The strain along [100] under uniaxial stress is sought at which the transverse strain of GeSnSb4Te8 (P2/m) reaches 0.233 %, within 0.050 %. This is answered by calculations with rev-vdW-DF2 in VASP 6.6.1. Only the settings -1.5, -0.75, +0.75 and +1.5 % are available for runs.

A first run at −1.5 % gives 0.508 %. +0.75 % is chosen next. The reason is that the current value is too high and a crystal that is stretched in one direction usually shrinks across it. The run at +0.75 % gives −0.248 %. The last two runs are joined by a straight line. It meets the target at about −0.68 %. At −0.75 %, the nearest setting, 0.253 % is found. With this, the tolerance is met after three runs. No further runs are made.